The aim here is to find, among 8 crystals that contain gallium, one with a density of states near the Fermi level of 0.047 states/eV per atom to within 0.009 states/eV per atom. Each candidate gets its own PBE+D3(BJ) calculation in CP2K 2026.2, one after the other. Before these calculations, we relaxed all structures with PBE.

Each candidate's mean atomic mass is known in advance, and the list is below.

\begin{tabular}{lrr}
\hline
candidate & structure & mean atomic mass (u) \\
\hline
GaInAsN & R3m & 68.4 \\
LaGaSe3 & cubic perovskite & 89.1 \\
Ga2Au2SeS3 & Pm & 88.6 \\
Ga2Sb3AsP4 & R3m & 70.4 \\
Na2Ga2SeS3 & Pm & 45.1 \\
GaInCuO4 & R3m & 44.6 \\
AlGaSbN & Pmm2 & 58.1 \\
Ga3AsN2 & I-4m2 & 52.0 \\
\hline
\end{tabular}

We lean on earlier results for crystals that contain gallium, in which a higher mean atomic mass mostly goes together with a higher density of states near the Fermi level.

1. First up is LaGaSe3, with a density of states near the Fermi level of 0.329 states/eV per atom.
2. The value is too high, so we went for GaInCuO4, which has a lower mean atomic mass of 44.6 u. It gives 0.049 states/eV per atom.

That matches the target of 0.047 states/eV per atom, so this crystal is our answer and the search is done.